## Identification of a crystal of prescribed minimum direct gap among crystals of space group P-6m2

For 13 crystals of space group P-6m2, the minimum direct gap is computed one by one with r2SCAN using VASP, until a value of 1.63 eV within 0.10 eV is found. Values of the formation energy are available for all candidates from earlier calculations. They are set out in the following table.

```
candidate   formation energy (eV/atom)
KCdCO3F                          −1.93
Ca3ZnO4                          −2.68
SiSn                              0.13
SrCaPt2O6                        −1.58
La2HfSe2N2                       −1.53
Mg2PCl                           −1.12
Sr3Te2Se                         −2.06
MgIn2SnO6                        −1.92
KPb2PCl2                         −1.07
Ba2TlPCl2                        −1.61
NaSrCO3F                         −2.51
Y5GaN6                           −1.57
RbZnCO3F                         −1.80
```

Earlier results for crystals of space group P-6m2 show that a higher formation energy mostly goes with a smaller minimum direct gap. This is used to guide the choice of candidates.

A first calculation is made for KCdCO3F, giving 2.62 eV.

The value exceeds the target. Next, La2HfSe2N2 is chosen for its higher formation energy (−1.53 eV/atom), and 0.27 eV is obtained.

A straight line through the last two results puts the target at a formation energy of about −1.76 eV/atom. Of the candidates left, RbZnCO3F comes nearest, at −1.80 eV/atom. It gives 1.68 eV.

The search is ended here, since this crystal is the one sought. It was found after three runs.